Calculations with PBEsol in the unnamed plane-wave code are used to find the biaxial strain in the plane normal to [001] that brings the band gap of TiO2 (anatase) to 1.90 eV, within 0.03 eV. Calculations can be done at -4.24, -3.66, 0, +0.75 and +2.46 % and at no other setting.

A first calculation at +0.75 % yields 2.04 eV. The result exceeds the target, and a single run gives no direction. A second run at −3.66 % yields 2.51 eV. A straight line through the two latest results crosses the target near +2.06 %. The closest available setting is +2.46 %, and it yields 1.90 eV. This agrees with 1.90 eV to within the tolerance, and the search is complete.